## Looking among crystals of space group I4/m for one with a given band gap

Which of these 12 crystals of space group I4/m has a band gap of 2.4 eV, give or take 0.2 eV? One candidate at a time, LDA calculations in GPAW answer that.

For each candidate, the formation energy is available from earlier calculations:

```json
[
  {"candidate": "Sr2ZrHfO6", "formation energy (eV/atom)": -3.70},
  {"candidate": "ScAg4", "formation energy (eV/atom)": -0.26},
  {"candidate": "Sr4CaO5", "formation energy (eV/atom)": -3.10},
  {"candidate": "Li2PCl5", "formation energy (eV/atom)": -1.23},
  {"candidate": "ScAu4", "formation energy (eV/atom)": -0.62},
  {"candidate": "Sr2ZrSnS2O4", "formation energy (eV/atom)": -2.48},
  {"candidate": "AlFeBi2O6", "formation energy (eV/atom)": -1.89},
  {"candidate": "HfTiPb2O6", "formation energy (eV/atom)": -2.71},
  {"candidate": "Li2LuCl5", "formation energy (eV/atom)": -2.15},
  {"candidate": "Sr2TaGaO6", "formation energy (eV/atom)": -3.15},
  {"candidate": "TaMo4", "formation energy (eV/atom)": -0.11},
  {"candidate": "ZrSnPb2S2O4", "formation energy (eV/atom)": -1.70}
]
```

For crystals of space group I4/m, earlier results suggest that a higher formation energy usually comes with a smaller band gap, so the choice follows that trend.

For Sr2TaGaO6, the first candidate, the calculation gives 4.2 eV.

With the last result too high, AlFeBi2O6 follows (formation energy -1.89 eV/atom, which is higher), and it gives 0.0 eV.

A straight line through the last two results puts the target at a formation energy of about -2.61 eV/atom. Of those left, HfTiPb2O6 comes nearest (-2.71 eV/atom), and it gives 2.0 eV.

From a linear estimate, the target should be near a formation energy of -2.87 eV/atom. Among the remaining crystals, Sr4CaO5 (-3.10 eV/atom) is closest and gives 3.2 eV.

Unfortunately the search came up empty. What I have so far, combined with the rule used to pick candidates, says the wanted formation energy lies between -3.10 eV/atom and -2.71 eV/atom. None of the untried candidates falls in that range. Closest was HfTiPb2O6, at 2.0 eV.